Search for the biaxial strain in the (111) plane that brings the volume per atom of CsLiCrO4 (F-43m) to 19.51 Å³, within 0.08 Å³, using PBE calculations in the unnamed plane-wave code. The available settings are -3, -1.5, 0, +1.5 and +3 %. No runs are possible between or beyond them.

First run at 0 %: 19.89 Å³.

The result is too high, and stretching a crystal usually gives it more volume. Moved to -1.5 % accordingly, which gives 19.52 Å³. That meets the target of 19.51 Å³ within tolerance. No further runs needed.